### Determination of the share of Ta replaced by V at which Ta3NbO10 (Amm2) attains a specified volume per atom

A value of the share of Ta replaced by V is sought for which Ta3NbO10 (Amm2) has a volume per atom of 16.2 Å³, within 0.1 Å³. The volume per atom is calculated with WC using SIESTA. Calculations are available only at the settings 0, 33.3, 66.7 and 100 %.

The initial run is carried out at 0 % and gives 17.2 Å³. At the outermost setting used in the first run, the value came out too high, which leaves only the settings on one side. Of these, 66.7 % is taken next and gives 15.4 Å³. From a straight line through the two latest points, the target is expected at about 37 %. A run at 33.3 %, the nearest possible setting, gives 16.2 Å³. The result agrees with the target, 16.2 Å³, to within the tolerance. The search is therefore stopped.